**Selecting a crystal by band gap from crystals of three elements**

Which of 12 crystals of three elements has a band gap of 2.0 eV, within 0.1 eV? The band gap is calculated with PBE0 in VASP 6.6.1, one candidate at a time. Before these calculations, the structures had been relaxed with r2SCAN.

The table lists the known mean atomic mass of every candidate.

```json
[
  {"candidate": "Be4Te3Se", "structure": "P-43m", "mean atomic mass (u)": 62.23},
  {"candidate": "Rb3W2Cl9", "structure": "P6_3/mmc", "mean atomic mass (u)": 67.37},
  {"candidate": "Sc3GaN4", "structure": "C2/m", "mean atomic mass (u)": 32.58},
  {"candidate": "Cd2TeSe", "structure": "I-42d", "mean atomic mass (u)": 107.85},
  {"candidate": "Mg2ZnO3", "structure": "P-6m2", "mean atomic mass (u)": 27.00},
  {"candidate": "CdHg4Se5", "structure": "Imm2", "mean atomic mass (u)": 130.96},
  {"candidate": "In3As2P", "structure": "Imm2", "mean atomic mass (u)": 87.55},
  {"candidate": "In7As6P", "structure": "R3", "mean atomic mass (u)": 91.73},
  {"candidate": "ZrPdGe", "structure": "half-Heusler", "mean atomic mass (u)": 90.09},
  {"candidate": "CrAuO2", "structure": "R-3m", "mean atomic mass (u)": 70.24},
  {"candidate": "Hg6Se5S", "structure": "R3", "mean atomic mass (u)": 135.87},
  {"candidate": "SiGe5P8", "structure": "Pm", "mean atomic mass (u)": 45.64}
]
```

Earlier results for crystals of three elements show that those with a higher mean atomic mass mostly have a smaller band gap. This guides the choice among the candidates.

1. The first candidate is Be4Te3Se, with a band gap of 3.4 eV.
2. Too high, so the search moves to a higher mean atomic mass. The choice is Cd2TeSe, with 107.85 u, which gives 2.0 eV.

The result lies within the tolerance, so this crystal is the one sought. The search took two runs.